Using PET-OMAD-S in UPET 0.3.1, we look for the pressure at which NbO (Pm-3m) has a mean nearest-neighbour distance of 2.0880 Å, give or take 0.0008 Å. Calculations are available only at the following settings: 0, 1.5, 3 and 6 GPa.

A first run at 0 GPa yields 2.0966 Å. So far the result is too high, and pressure usually brings the atoms closer together. The search therefore moves to 1.5 GPa, on the side that corrects this, and obtains 2.0922 Å. From a straight line through the last two points, the target should lie near 2.9 GPa. The nearest setting we can use is 3 GPa, and it gives 2.0879 Å. With that, the target is reached within the tolerance and the workflow stops.